### LaNbSi2O8 (I-4m2): the biaxial strain in the (001) plane required for a specified volume per atom

To locate the biaxial strain in the (001) plane giving a volume per atom of 12.608 Å³ (within 0.020 Å³) for LaNbSi2O8 (I-4m2), a series of PET-OMat-S calculations was run in UPET. The grid of settings comprised 0, +0.75, +1.5 and +2.25 % only.

The first run, at 0 %, gave 12.197 Å³. The value obtained so far was too low. Since stretching a crystal usually gives it more volume, the next run used +0.75 %, which gave 12.328 Å³. According to a linear estimate based on the last two runs, the target lay at about +2.35 %. The next run was therefore made at +2.25 %, giving 12.597 Å³. This agreed with the target of 12.608 Å³ within the tolerance, and no more runs were needed after three runs.